### Strain along [1-100] under uniaxial stress needed for a given uniaxial stress in ZnPbSeS (P3m1)

The uniaxial stress of ZnPbSeS (P3m1) is to be brought to 0.32 GPa, within 0.05 GPa, by varying the strain along [1-100] under uniaxial stress. Each run is a MACE-MPA-0+D3(BJ) calculation in MACE. Runs are possible only at the following settings: -1.5, -0.75, +0.75 and +1.5 %.

The first run, at -0.75 %, gives -0.28 GPa. So far the value is too low, and more stretching needs more tensile stress. Hence the next run uses +1.5 %. Result: 0.59 GPa. A straight line through the last two runs reaches the target at about +0.80 %. The nearest available setting is +0.75 %, which gives 0.29 GPa. That is within the tolerance. The search stops here, after three runs.